At what biaxial strain in the (0001) plane does the basal-plane lattice thermal conductivity at 300 K of B (R-3m) reach 121 W/(m K), to within 1 W/(m K)? This question is addressed here by calculations with PET-OMat-S in UPET. The set of settings at which calculations were possible is limited to -3, -2, -1 and 0 %.

A first run is made at 0 %, giving 106 W/(m K). A value that is too low at an extreme setting leaves only one direction open. Accordingly, -2 % was examined next, and it gave 121 W/(m K). Since this agrees with the target of 121 W/(m K) to within the tolerance, the search concludes after two runs.